## Finding the biaxial strain in the (11-20) plane that gives Ba3CaRu2O9 (P-3m1) the wanted strain normal to the plane

For Ba3CaRu2O9 (P-3m1), we search for the biaxial strain in the (11-20) plane that gives a strain normal to the plane of 1.7 % within 0.2 %, calculating each setting with PET-OMAD-S in UPET. Keep in mind that calculations are available only at -2, -1, +1 and +2 %, so the answer has to be one of these settings.

The calculation at −1 % comes out at 0.8 %. So far the result is too low. Recall that a crystal that is stretched in a plane usually gets thinner across it. Following that, we try −2 % next and obtain 1.7 %. The result lies within the tolerance, and we are done.